Which of the 13 crystals that contain zirconium reaches an effective electron mass of 0.9 mₑ, within 0.1 mₑ, follows from calculations with SCAN in VASP 6.6.1, run for one candidate at a time. The geometries rest on a prior relaxation with PBEsol, a different method from the one used for the values. Earlier calculations provide the band gap of every candidate. The table shows these values.

```
candidate      structure  band gap (eV)
Zr3Sn3N8            R-3m          0.419
Zr5SiN8            F-43m          1.059
ZrGeO4            P4/nbm          4.128
ZrHf3O8             Amm2          4.930
Zr2HfTiPb4O12       Amm2          2.586
KZr2AlO6          P4/mmm          0.430
Sr2ZrPbO6           I4/m          2.679
ZrSiC2               R3m          1.266
KZr2BiO6          P4/mmm          2.350
BaSrZr2O6           Amm2          3.839
ZrO2              P2_1/c          4.126
ZrO2            fluorite          3.919
Zr2TiSi3O12           P2          4.728
```

The search relies on a trend from earlier results for crystals that contain zirconium: where the band gap is larger, the effective electron mass is mostly larger as well.

ZrGeO4 comes first and gives 1.1 mₑ. Since the value lies above the target, the search picks BaSrZr2O6, whose band gap of 3.839 eV is smaller. It gives 0.5 mₑ. By a linear estimate, the target corresponds to a band gap of about 4.032 eV. Of the candidates left, ZrO2 (P2_1/c) with 4.126 eV comes closest and returns 1.5 mₑ. A straight line through the last two results reaches the target at a band gap near 3.954 eV. Nearest among those left is ZrO2 (fluorite) (3.919 eV), with a result of 0.8 mₑ. The crystal therefore fits the target, which ends the search.